**Search among crystals of space group F222 for a specified phonon-limited resistivity at 300 K**

The aim of this search is to identify, among 12 crystals of space group F222, one whose phonon-limited resistivity at 300 K equals 16.5 μΩ cm to within 1.0 μΩ cm. Each candidate was calculated individually with the unnamed code at the PBEsol level. The table below gives the Drude plasma energy of each candidate, taken from earlier calculations.

| candidate | Drude plasma energy (eV) |
|---|---|
| TiNbSi2Ge2 | 4.17 |
| TiVSi4 | 3.79 |
| TiVSi2Ge2 | 3.77 |
| TiMoSi4 | 3.34 |
| TaSiGe | 4.13 |
| TiWSi4 | 3.47 |
| HfTiSi4 | 5.39 |
| TiNbSi4 | 4.21 |
| TiMoSi2Ge2 | 3.52 |
| TiSiGe | 4.99 |
| ZrTiSi4 | 5.24 |
| TiWSi2Ge2 | 3.62 |

The choice of the next candidate draws on earlier results for crystals of space group F222, in which a higher Drude plasma energy was mostly accompanied by a lower phonon-limited resistivity at 300 K.

1. The calculation for HfTiSi4, the first candidate, gives 11.8 μΩ cm.
2. The result is under the target, so we moved to TiSiGe, a crystal with a lower Drude plasma energy (4.99 eV). Its value is 12.7 μΩ cm.
3. This is too low, so a crystal with a lower Drude plasma energy was chosen next: TiNbSi4, with a Drude plasma energy of 4.21 eV. It gives 11.4 μΩ cm.
4. The result for TiNbSi4 moved away from the target, contrary to the rule of thumb, so the Drude plasma energy is evidently not the only factor. As the result falls short of the target, we turned to TiVSi2Ge2, whose Drude plasma energy is lower (3.77 eV). The calculated value is 16.4 μΩ cm.

This crystal meets the requirement, and no further candidates were examined.